The search described below seeks the biaxial strain in the (010) plane at which ZrHfO4 (Pc) has a volume per atom of 11.681 Å³, within 0.020 Å³, with every run done with PBE in CP2K. Runs are available at 0, +0.75, +1.5 and +2.25 % and at no other settings, which means the setting in question can only be one of these.

At 0 %, the first value obtained is 11.434 Å³.

It is known that stretching a crystal usually gives it more volume. With the current value too low, this pointed the search toward +1.5 %, and the run there gave 11.667 Å³. This satisfies the tolerance, and the search is complete.